### Finding the thickness of a film with (110) faces that gives ZnO (P4_2/mnm) a chosen minimum direct gap

At which thickness of a film with (110) faces does the minimum direct gap of ZnO (P4_2/mnm) reach 1.538 eV, within 0.030 eV? Calculations with PBEsol in the unnamed plane-wave code answer this. The search is limited to the settings 5.9, 9.8, 13.7 and 17.6 Å, since runs are possible there and nowhere else.

The first run, at 17.6 Å, gives 0.883 eV. An end setting was tried first, and the value it gave lies below the target. The remaining candidates are therefore all on one side. 13.7 Å is next and yields 0.989 eV. The target is still ahead in the same direction. The next run is at 5.9 Å. It gives 1.551 eV. This result is close enough to the target, so no further run is needed.